Finding the thickness of a film with (001) faces at which Sr2NF (Fd-3m) reaches a target electron affinity

At what thickness of a film with (001) faces is the electron affinity of Sr2NF (Fd-3m) 1.23 eV, to within 0.01 eV? We find out with HSE06 calculations in the unnamed plane-wave code. Runs are possible only at 5.3, 7.9, 10.6 and 13.2 Å.

Starting at 5.3 Å, the calculation returns 1.39 eV. The first run sits at an end of the available range, and its value is too high. This leaves settings on one side only. The next run uses 10.6 Å and gives 1.27 eV. The last step helped but did not go far enough. We push on to 13.2 Å, which gives 1.24 eV. The result is close enough to the target of 1.23 eV. The search stops here.